**Screening crystals of space group P6_3mc for a wanted value of maximum zone-centre phonon frequency without LO shift**

Here I look among 11 crystals of space group P6_3mc for one with a maximum zone-centre phonon frequency without LO shift of 348.5 cm⁻¹ within 20.0 cm⁻¹, calculating each candidate in turn with PBEsol in the unnamed code. Earlier calculations give the bulk modulus of each candidate, as listed below.

| candidate | bulk modulus (GPa) |
|---|---|
| ZnHgSe2 | 56.0 |
| TiSiC2 | 186.7 |
| YScCO | 142.3 |
| CaGaAsO | 67.5 |
| ScGaAu | 106.2 |
| ZrSiC2 | 165.8 |
| CaAlAsO | 71.7 |
| YAlCO | 161.8 |
| NaZnP | 41.8 |
| HfSiC2 | 171.9 |
| Zn3HgTe4 | 47.7 |

Among crystals of space group P6_3mc, a higher bulk modulus has mostly gone with a higher maximum zone-centre phonon frequency without LO shift in earlier results, and this guides my choice.

I start with HfSiC2, whose maximum zone-centre phonon frequency without LO shift comes out as 835.0 cm⁻¹.

The value is too high, so the next candidate is CaGaAsO, with a lower bulk modulus of 67.5 GPa. It yields 617.6 cm⁻¹.

Too high. I move to a lower bulk modulus and choose NaZnP (41.8 GPa), which gives 335.5 cm⁻¹.

That matches the target of 348.5 cm⁻¹ within the tolerance, so I stop here.